Searching among crystals of three elements for a chosen effective hole mass

We now ask which of 9 crystals of three elements has an effective hole mass of 0.593 mₑ, within 0.020 mₑ. The effective hole mass is calculated with TASK in GPAW, one candidate at a time. The crystal structures used here had been relaxed beforehand with r2SCAN. For reference, we list the minimum direct gap of each candidate. These values come from earlier calculations.

```json
[
  {"candidate": "Al2BN3", "structure": "P6_3mc", "minimum direct gap (eV)": 5.8},
  {"candidate": "TlBiSe2", "structure": "R-3m", "minimum direct gap (eV)": 1.0},
  {"candidate": "TaRuP", "structure": "half-Heusler", "minimum direct gap (eV)": 2.5},
  {"candidate": "CsGeCl3", "structure": "cubic perovskite", "minimum direct gap (eV)": 1.4},
  {"candidate": "GaBAs2", "structure": "P-4m2", "minimum direct gap (eV)": 1.3},
  {"candidate": "MgGeO2", "structure": "R-3m", "minimum direct gap (eV)": 2.6},
  {"candidate": "GeSnC2", "structure": "Cm", "minimum direct gap (eV)": 2.6},
  {"candidate": "SnSiO4", "structure": "P2_1/c", "minimum direct gap (eV)": 3.9},
  {"candidate": "TaRuAs", "structure": "half-Heusler", "minimum direct gap (eV)": 1.8}
]
```

The choice is guided by what earlier results show for crystals of three elements. Within this group, a larger minimum direct gap mostly comes with a larger effective hole mass.

1. For TlBiSe2, the first crystal we calculate, the effective hole mass is 0.213 mₑ.
2. We are below the target, and a crystal with a larger minimum direct gap comes next: MgGeO2, at 2.6 eV. Its result is 0.638 mₑ.
3. A linear estimate gives a minimum direct gap of about 2.4 eV. Among the remaining candidates, TaRuP comes closest at 2.5 eV. It gives 0.597 mₑ.

That matches the target of 0.593 mₑ, so this is the crystal we wanted, and the search is complete after three runs.